### Finding a chosen bulk modulus among crystals of space group P-6m2

Using the unnamed code with PBEsol, the bulk modulus is calculated for one of 11 crystals of space group P-6m2 after another, until one comes within 10 GPa of 101 GPa. From earlier calculations, the candidates have the following values of mean nearest-neighbour distance.

```
candidate   mean nearest-neighbour distance (Å)
WMo2C3                                     2.18
HfTiGe2                                    2.74
TaNbN2                                     2.19
NiRu5                                      2.58
HfTaCu2                                    2.77
Mn2CoIrGe2                                 2.43
TiTaCu2                                    2.72
Mg2BrCl3                                   2.44
ZrTaCu2                                    2.76
Na2LiCuTe2                                 2.81
Hf4BiAsP2                                  2.62
```

Earlier results for crystals of space group P-6m2 show that those with a larger mean nearest-neighbour distance mostly have a lower bulk modulus, which helps guide the choice. The first candidate is TaNbN2, and its bulk modulus comes out as 353 GPa. Too high. Moving to a larger mean nearest-neighbour distance, the next choice is TiTaCu2 (2.72 Å), which yields 151 GPa. Since the result is above the target, a crystal with a larger mean nearest-neighbour distance comes next. HfTaCu2, at 2.77 Å, gives 144 GPa. That is too high, so the next candidate has a larger mean nearest-neighbour distance: Na2LiCuTe2, with 2.81 Å. It gives 29 GPa. After four runs, the search ends without a match. The results so far and the rule that guided the search point to a mean nearest-neighbour distance between 2.77 Å and 2.81 Å, but none of the untried candidates falls in that range. The closest result was that of HfTaCu2, at 144 GPa.